The question is which biaxial strain in the (0001) plane brings the product of resistivity and mean free path of Y2C (R-3m) to 19.0 ×10⁻¹⁶ Ω m², within 0.1 ×10⁻¹⁶ Ω m². Calculations with PBEsol in the unnamed plane-wave code answer it. The set of possible settings is limited to 0, +1.5, +3 and +4.5 %.

At +4.5 %, the first result is 19.4 ×10⁻¹⁶ Ω m². The first setting lay at the edge of the range. The resulting value was too high. The search could only continue in one direction. It continued with +3 %. The value there is 19.0 ×10⁻¹⁶ Ω m². This matches the target within the tolerance. The search ends here.